The question for CsNiCl3 (P6_3/mmc) is at which strain along [0001] under uniaxial stress its density reaches 3.791 g/cm³, within 0.005 g/cm³. We answer it with PBEsol+U calculations in VASP 6.6.1. The choice is restricted to the settings we can actually run, which are -1.2, 0, +1.2 and +2.4 %.

At 0 %, the first result is 3.856 g/cm³.

So far the result is too high. We know that stretching a crystal usually lowers its density, so that points to +1.2 % as the next setting. It gives 3.822 g/cm³.

From the last two runs, a linear estimate lands at about +2.3 %. The closest setting we can use is +2.4 %. Result: 3.789 g/cm³.

That result is within the tolerance, which wraps up the search after three runs.